PBE calculations in GPAW 26.7.0 are used to find the biaxial strain in the (100) plane at which AlInP2 (P-4m2) has a band gap of 1.57 eV, to within 0.01 eV. All geometries come from a prior relaxation with PBEsol. Calculations can be done at 0, +0.8, +1.6 and +2.4 % only.

Starting at 0 %, the result is 1.63 eV.

The first run used a setting at one end of the available range, and its value came out too high. Only settings on one side remain, so the next run uses +0.8 %. It gives 1.57 eV.

That lies close enough to the target of 1.57 eV, and the search stops here after two runs.